## Share of Zr replaced by Ti required for a target mean nearest-neighbour distance in Zr2HfCN2 (I4mm)

Target: a mean nearest-neighbour distance of 2.2835 Å for Zr2HfCN2 (I4mm), to within 0.0080 Å. Variable: share of Zr replaced by Ti. Calculations: PET-OMat-S, UPET. Calculations are available only at 0, 25, 50, 75 and 100 %.

The search begins at 50 % with a result of 2.2226 Å.

This is too low. The direction of the dependence is not yet known, so a second run is made at 100 %. It gives 2.1244 Å.

The straight line through the previous two results meets the target at roughly 19 %, so the next run is at 25 %, the closest setting available. It gives 2.2483 Å.

A straight line through the last two results puts the target near 4 %. At 0 %, the nearest setting available, the value is 2.2870 Å.

This is within the tolerance of the target, and the search ends.